There are 14 crystals of three elements to choose from, and the one wanted has a maximum zone-centre phonon frequency without LO shift of 745.3 cm⁻¹, to within 20.0 cm⁻¹. Its maximum zone-centre phonon frequency without LO shift is found by calculations with PBEsol in VASP, done for one candidate after another.

For each candidate, the mean nearest-neighbour distance has been calculated before, and the values are given in the table below.

```
candidate	structure	mean nearest-neighbour distance (Å)
Sb4Te5Se	C2/m	3.0013
Sr6HfO8	Fm-3m	2.3305
TiCuW	P4/nmm	2.6203
ZrSnO3	R3m	2.0637
Ca2SeS	P-6m2	2.8100
KLiTe2	P6_3/mmc	3.0186
InAlN2	P-6m2	2.0526
SiGe5N8	R-3m	1.9065
Zn3Te2Se	P3m1	2.5416
TaCu2Rh	P4/mmm	2.6178
WSiC2	R3m	1.9271
MgSnN2	P3m1	2.0464
Y2Se2S	P-6m2	2.7380
Sc3BBi	Pm-3m	2.5072
```

Earlier results for crystals of three elements show that those with a larger mean nearest-neighbour distance mostly have a lower value of the maximum zone-centre phonon frequency without LO shift. This was used to guide the choice of candidates.

Y2Se2S is calculated first, with a result of 379.3 cm⁻¹. The result lies below the target, so ZrSnO3 is tried next, as its mean nearest-neighbour distance is smaller (2.0637 Å). It gives 584.0 cm⁻¹. The value is too low. The next choice is therefore SiGe5N8, which has a smaller mean nearest-neighbour distance of 1.9065 Å, and its result is 848.5 cm⁻¹. The last two results give a straight line. The target lies at a mean nearest-neighbour distance of about 1.9678 Å. Of the candidates left, WSiC2 is closest (1.9271 Å). It gives 780.7 cm⁻¹. The result lies above the target, so MgSnN2 is tried next, as its mean nearest-neighbour distance is larger (2.0464 Å). It gives 658.2 cm⁻¹. Taking the results so far together with the rule that guided the search, the crystal we were looking for should have a mean nearest-neighbour distance between 1.9271 Å and 2.0464 Å. None of the remaining candidates falls in that range, so the search ends here without a match. The closest result was that of WSiC2, at 780.7 cm⁻¹.